# On the dependence of the transverse strain of Co3Rh (Pmm2) on strain along [001] under uniaxial stress

This section determines the strain along [001] under uniaxial stress at which Co3Rh (Pmm2) attains a transverse strain of 0.42 %, within 0.09 %, using MACE-MPA-0 calculations carried out in MACE. Calculations are available at -3, -1.5, +1.5 and +3 % and at no other settings.

At +3 %, the starting point, the result is −0.79 %.

So far the result is too low. It is known that a crystal that is stretched in one direction usually shrinks across it, and this points the search toward +1.5 %. The value there is −0.41 %.

A straight line through the last two runs reaches the target at about −1.8 %. The nearest available setting is −1.5 %, which gives 0.44 %.

That is close enough to the target of 0.42 %, so no further run is needed.

For reference, the table below lists every run in the sequence in which it was made.

| strain (%) | transverse strain (%) |
|---|---|
| 3 | −0.79 |
| 1.5 | −0.41 |
| −1.5 | 0.44 |